For O (P4_2/mnm), the pressure that gives a band gap of 1.520 eV within 0.060 eV is determined with r2SCAN+D3(BJ)-ATM, using the unnamed code. Only the settings 0, 1.5, 3 and 4.5 GPa are available for runs.

At 0 GPa, a value of 2.121 eV is obtained in the first run. The first run was made at one end of the available settings, and its value was too high. Only settings on one side remain, so 1.5 GPa was run next. It gave 1.529 eV. The result is close enough to 1.520 eV, so the search is ended. In total, two runs were made.